# The band gap of crystals that contain aluminium: a targeted search

Which of 14 crystals that contain aluminium has a band gap of 2.809 eV, within 0.100 eV? The candidates are calculated one by one with LDA in FLEUR MaX-R8.1. The calculations were performed on structures relaxed beforehand with r2SCAN.

Prior to the search, the mean atomic mass of each candidate is known. These values are given below.

```
candidate                  mean atomic mass (u)
AlAgSe2 (P3m1)                               73
Al3Ir2 (P-3m1)                               93
Ti4AlInN2 (P-6m2)                            45
Al2BAsP2 (I-4m2)                             34
Al2AsN (Cm)                                  36
AlGaInP3 (P3m1)                              51
LaYAl2O6 (R32)                               38
AlGaBN3 (P3m1)                               25
Al4Ni3Rh (P4/mmm)                            48
SrZrAl2O6 (P4/mmm)                           33
InAlSb2 (R3m)                                96
BaZrAl2O6 (P4/mmm)                           38
AlBiO3 (cubic perovskite)                    57
LiAlAg2 (Pm-3m)                              62
```

In earlier results for crystals that contain aluminium, the mean atomic mass and the band gap mostly move in opposite directions: a higher mean atomic mass goes with a smaller band gap. This is used to select candidates.

The search begins with SrZrAl2O6, which gives 1.696 eV. The result lies below the target. Moving to a lower mean atomic mass, the next candidate is AlGaBN3, at 25 u, and it gives 2.796 eV. This candidate meets the target of 2.809 eV: AlGaBN3 gives 2.796 eV. The search required two runs.